GaAs (zinc blende): search over strain along [110] under uniaxial stress for a target volume per atom

Aim of this series: the strain along [110] under uniaxial stress giving GaAs (zinc blende) a volume per atom of 22.58 Å³ within 0.01 Å³, found from runs with PBEsol in Quantum ESPRESSO. Settings available for the runs: -1.5, -1, -0.5 and 0 %. Nothing in between could be run.

A first calculation at -0.5 % gave 22.65 Å³.
Since the value was too high and stretching a crystal usually gives it more volume, the setting was moved to -1.5 %. That run gave 22.51 Å³.
Fitting a straight line to the last two runs gave about -1.00 %. The closest setting on hand, -1 %, was run next and gave 22.58 Å³.
This result was close enough to the target of 22.58 Å³, within the tolerance, and the search was finished.